Question: which of 10 films that contain aluminium has an ionisation energy of 6.019 eV, within 0.020 eV? The ionisation energy is calculated with r2SCAN in GPAW 26.7.0, one candidate at a time. Relaxation of the structures was done first, with PBEsol. The band gap of each candidate is known from earlier calculations and listed below.

\begin{tabular}{lrrr}
\hline
candidate & crystal structure & film & band gap (eV) \\
\hline
Al2GaP2N(100) & Imm2 & 9.0 Å & 1.20 \\
Al2GaP3(010) & Imm2 & 17.4 Å & 1.46 \\
Al3As2P(11-20) & P3m1 & 4.0 Å & 2.34 \\
AlGa3As2P2(010) & Cm & 9.8 Å & 1.14 \\
AlTlAsP(11-20) & P3m1 & 10.3 Å & 0.86 \\
AlN(10-10) & wurtzite & 16.2 Å & 3.29 \\
Al2GaAs3(010) & Imm2 & 6.0 Å & 0.52 \\
LiAlH4(110) & P-43m & 11.3 Å & 4.34 \\
Al2GaAsP2(11-20) & P3m1 & 7.8 Å & 1.53 \\
AlGaInP3(11-20) & P3m1 & 5.9 Å & 0.80 \\
\hline
\end{tabular}

Since earlier results for films that contain aluminium mostly pair a larger band gap with a higher ionisation energy, the search is guided by the band gap.

First candidate: AlTlAsP(11-20), with 5.142 eV.

Since the value is too low, the next candidate has a larger band gap: Al3As2P(11-20), with 2.34 eV. Result: 6.026 eV.

This crystal meets the target 6.019 eV, and the search ends.